This section determines the biaxial strain in the (0001) plane at which the density of Co2NiRu2Si10 (R3m) reaches 5.249 g/cm³, within 0.009 g/cm³, using CHGNet 0.3.0 calculations in the chgnet package. Calculations are available only at the settings 0, +1, +2 and +3 %.

The opening run is made at +3 % and gives 5.160 g/cm³. The value obtained so far is too low. Since stretching a crystal usually lowers its density, the next run uses +1 %, which gives 5.225 g/cm³. A linear estimate from the last two results places the target near +0.3 %. The closest setting available, 0 %, yields 5.270 g/cm³. Between the neighbouring settings 0 % and +1 % the result passes the target of 5.249 g/cm³, yet neither value is within the tolerance. The best available approximation is 0 %, which gives 5.270 g/cm³. Linear interpolation places the target at roughly +0.5 %.